### Search over biaxial strain in the (0001) plane for a target band gap of ZrSiO4 (P6_3mc)

The question addressed is at which biaxial strain in the (0001) plane the band gap of ZrSiO4 (P6_3mc) reaches 4.883 eV, within 0.004 eV. This is answered by LAK calculations in VASP 6.6.1. Before the values were calculated, the structures were relaxed with PBEsol. The choice of setting is confined to 0, +1, +2 and +3 %, as runs cannot be performed anywhere else.

A first run was made at +1 %, giving 4.964 eV. A second run at +3 % was needed, because the value was too high and one run alone gives no direction. It yielded 4.884 eV. The tolerance is met, so the search is ended here.